At which strain along [0001] under uniaxial stress does the mean nearest-neighbour distance of Ga5InAsP5 (P3m1) come to 2.425 Å, within 0.001 Å? This is determined with PBE in the unnamed code. Calculations are available for -1, 0, +1 and +2 % only.

Starting at 0 %, a value of 2.404 Å is obtained. The result is too low, and stretching a crystal usually moves its atoms apart. The next setting is therefore +1 %, for which 2.414 Å is obtained. A straight line through the last two runs reaches the target at about +2.1 %. The nearest available setting, +2 %, gives 2.425 Å. The target is thus met within the tolerance after three runs.